Using GPAW and HSE06@PBE, a series of runs was performed on MgZnSeS (P3m1) to locate the thickness of a film with (11-20) faces at which its band gap equals 3.637 eV within 0.020 eV. All calculations start from structures relaxed with r2SCAN. Calculations are available only at 4, 6, 8 and 10 Å.

The first run, at 6 Å, gives 3.680 eV.

This is above the target. Since a single run does not show which direction to take, a second run is made at 4 Å, giving 4.050 eV.

Since the last change was in the wrong direction, 8 Å is tried instead and yields 3.629 eV.

The tolerance is satisfied with this run, which concludes the search after three runs.